Finding the biaxial strain in the (11-20) plane that gives ScGaN2 (P3m1) the band gap we want

Suppose we want the band gap of ScGaN2 (P3m1) to be 2.146 eV, give or take 0.020 eV. What biaxial strain in the (11-20) plane is needed? Calculations with PBEsol, using VASP 6.6.1, will tell us. Each calculation has to use one of the settings listed here: 0, +1.5, +3 and +4.5 %.

Our first calculation is at +1.5 %. The result is 2.098 eV. This is below the target. To see which way to move, we need a second run, so we try 0 % and get 2.152 eV.

This is within the tolerance, so the search ends here. Interpolating between the runs we have made, exactly 2.146 eV corresponds to about +0.17 %.